**The volume per atom of crystals that contain arsenic compared with a target value**

The task is to find, among 8 crystals that contain arsenic, one with a volume per atom of 25.37 Å³, to within 0.40 Å³. Each candidate is calculated separately with r2SCAN+rVV10 in VASP.

The mean atomic mass of each candidate is already known and is listed in the table below.

```
candidate	mean atomic mass (u)
Nb2SnAs4 (P-42m)	86
BAsI6 (R-3m)	106
GaAs (zinc blende)	72
BAs (CsCl type)	43
InAs (zinc blende)	95
Be2As3P (R-3m)	46
SiAsP3 (cubic perovskite)	39
GaAs (P6_3/mmc)	72
```

Within crystals that contain arsenic, the volume per atom has mostly been larger where the mean atomic mass is higher, according to earlier results. This rule, limited to crystals that contain arsenic, steers the choice of candidates. The first calculation, for BAsI6, gives a volume per atom of 45.15 Å³. That is too high, so the next candidate has a lower mean atomic mass: BAs, with 43 u. It gives 12.45 Å³. The result falls short, and the next choice is GaAs (zinc blende), whose mean atomic mass of 72 u is higher. It yields 22.56 Å³. A linear estimate from the last two results places the target near a mean atomic mass of 80 u. The closest remaining candidate is Nb2SnAs4, at 86 u. It gives 25.54 Å³. That is within the tolerance of the target, and this crystal is the one we wanted.